Calculations with TPSS, run in VASP, are used to find the strain along [0001] under uniaxial stress that gives MgGeN2 (P3m1) a volume per atom of 12.265 Å³ within 0.020 Å³. The available settings are limited to -1.5, 0, +1.5 and +3 %, and no runs can be made at other values.

The first run, at 0 %, gives 12.038 Å³. It is known that stretching a crystal usually gives it more volume. With the current value too low, this points to +3 % as the next setting, which gives 12.274 Å³. The result lies within the tolerance of the target value, so the search is complete after two runs.